Goal: find the pressure that brings the mean nearest-neighbour distance of Hf3Nb2C5 (R-3m) to 2.2472 Å within 0.0010 Å, using PET-OMAD-S calculations in UPET. I can run the calculation at 0, 2.5, 5 and 10 GPa and at no other setting.

The first run, at 0 GPa, gives 2.2618 Å. It is known that pressure usually brings the atoms closer together. The value I have is too high, so I stepped to 5 GPa on the appropriate side and obtained 2.2471 Å. This value is acceptable, and I stopped the search. For exactly 2.2472 Å, interpolation between the runs gives roughly 4.97 GPa.